This section determines the thickness of a film with (100) faces for which Zr4CuAg (C2/m) has a mean nearest-neighbour distance of 2.8844 Å, with a tolerance of 0.0030 Å. The calculations were done with SevenNet at the SevenNet-0 level. Settings other than 5.7, 11.4, 17.1 and 22.7 Å cannot be run.

The search starts at 11.4 Å, with a result of 2.8681 Å.

The value lies below the target. To fix the direction, a further run at 17.1 Å is made. It gives 2.8846 Å. The deviation from the target is within the tolerance, which ends the search.